This search covers 10 tellurium-doped crystals. The target change in volume per atom is -0.8 %, within 0.1 %. Candidates are calculated one after the other with rev-vdW-DF2 in VASP.

The candidates and their distance to the site's neighbours, as known from earlier calculations, are as follows.

```
candidate,crystal structure,defect,mean distance to neighbours (Å)
HgS,P3_221,"Te-doped, cell of 24 atoms",2.68
Pd2Se3S,P2_1,"Te-doped, cell of 24 atoms",2.60
BiSI,Pnma,"Te-doped, cell of 24 atoms",3.14
HgSe,P3_221,"Te-doped, cell of 24 atoms",2.72
BiSeI,Pnma,"Te-doped, cell of 24 atoms",3.15
SbSI,Pnma,"Te-doped, cell of 24 atoms",3.02
TaMo3Se8,P-6m2,"Te-doped, cell of 36 atoms",2.72
SbI3,R-3,"Te-doped, cell of 32 atoms",2.97
MoPI,P6_3mc,"Te-doped, cell of 24 atoms",2.75
W3MoSe8,P-6m2,"Te-doped, cell of 36 atoms",2.72
```

The choice uses a trend seen before in tellurium-doped crystals. Crystals of this kind with a larger distance to the site's neighbours mostly have a smaller change in volume per atom. Run 1 is for Te-doped HgSe. It gives 1.7 %. Too high. So the next candidate has a larger distance to the site's neighbours. This is Te-doped SbSI, at 3.02 Å. Result: -0.8 %. This is the crystal we were looking for. No further candidate is needed.